LaMnCo (Imma): finding the biaxial strain in the (001) plane that gives the wanted mean nearest-neighbour distance

The question here is which biaxial strain in the (001) plane brings the mean nearest-neighbour distance of LaMnCo (Imma) to 2.75 Å, within 0.01 Å. I ran PBE in VASP to find it. The available runs cover -3, -1.5, 0, +1.5 and +3 % and nothing in between.

The first run, at 0 %, gives 2.72 Å.
That is too low, and one run does not tell me which way to go, so I try +3 % next. It gives 2.69 Å.
A linear estimate gives about -3.0 %. The nearest available setting is -3 %, and there the value is 2.75 Å.
This result meets the target within the tolerance, and three runs were enough.